This section looks for a crystal among 9 crystals that contain magnesium whose band gap is 1.872 eV, within 0.200 eV. Candidates are calculated one after another with rSCAN in VASP. The table below lists the mean nearest-neighbour distance of each candidate, taken from earlier calculations.

<table>
<tr><th>candidate</th><th>structure</th><th>mean nearest-neighbour distance (Å)</th></tr>
<tr><td>MgZn3Se2S2</td><td>P3m1</td><td>2.401</td></tr>
<tr><td>MgSiO3</td><td>R3c</td><td>1.801</td></tr>
<tr><td>MgAl2O4</td><td>spinel</td><td>1.916</td></tr>
<tr><td>Mg2ZrSnO6</td><td>Fm-3m</td><td>2.170</td></tr>
<tr><td>MgSiAs2</td><td>R-3m</td><td>2.601</td></tr>
<tr><td>MgSe</td><td>zinc blende</td><td>2.570</td></tr>
<tr><td>MgZnSeS</td><td>P3m1</td><td>2.406</td></tr>
<tr><td>MgTe2</td><td>P6_3/mmc</td><td>2.843</td></tr>
<tr><td>MgBe2As2</td><td>P-3m1</td><td>2.387</td></tr>
</table>

The choice of candidates follows a pattern seen in earlier results for crystals that contain magnesium: a larger mean nearest-neighbour distance mostly comes with a smaller band gap. The first candidate is MgBe2As2, and its band gap comes out as 0.793 eV. With the result too low, Mg2ZrSnO6 follows, having a smaller mean nearest-neighbour distance of 2.170 Å. It gives 1.596 eV. The result falls short of the target. Moving to a smaller mean nearest-neighbour distance, the next candidate is MgAl2O4 (1.916 Å), which gives 6.246 eV. The search closes here with no crystal found, after three runs. Expected range for mean nearest-neighbour distance, from the results and the search rule: 1.916 Å to 2.170 Å. No candidate that is still untried lies within it. Closest result: 1.596 eV, for Mg2ZrSnO6.